### Selection among crystals that contain hafnium by formation energy

A crystal with a formation energy of -1.14 eV/atom within 0.05 eV/atom is sought among 9 crystals that contain hafnium. The calculations, performed one candidate at a time, employ r2SCAN in VASP 6.6.1. The following table gives the mean nearest-neighbour distance of the candidates, taken from previous calculations.

```
candidate          mean nearest-neighbour distance (Å)
ZrHfCN (R3m)                                    2.2926
Hf3VWC5 (R3m)                                   2.2151
Sr3HfSnO7 (I4mm)                                2.1733
ZrHf4Ti3O4 (Cm)                                 2.2191
Zr7HfC8 (C2/m)                                  2.3451
HfGeSO2 (P4/mmm)                                2.2843
Hf2SnC (P6_3/mmc)                               2.4714
HfSiGe2 (P-4m2)                                 2.4789
ZrHfTi2N4 (Cmmm)                                2.1961
```

Among crystals that contain hafnium, previous calculations indicate that a larger mean nearest-neighbour distance generally accompanies a higher formation energy, and the selection is made accordingly.

The first candidate is ZrHfTi2N4, with a calculated formation energy of -1.94 eV/atom.

The value lies below the target. The next candidate, Zr7HfC8, has a larger mean nearest-neighbour distance of 2.3451 Å and gives -1.08 eV/atom.

A linear estimate places the target at a mean nearest-neighbour distance of about 2.3347 Å. Among the candidates still available, ZrHfCN (2.2926 Å) lies nearest and returns -1.62 eV/atom.

The search ends without a crystal meeting the target of -1.14 eV/atom. Given the computed values and the selection rule, a suitable crystal should have a mean nearest-neighbour distance in the range 2.2926 Å to 2.3451 Å, yet no untried candidate lies in that range. The nearest value, -1.08 eV/atom, was obtained for Zr7HfC8.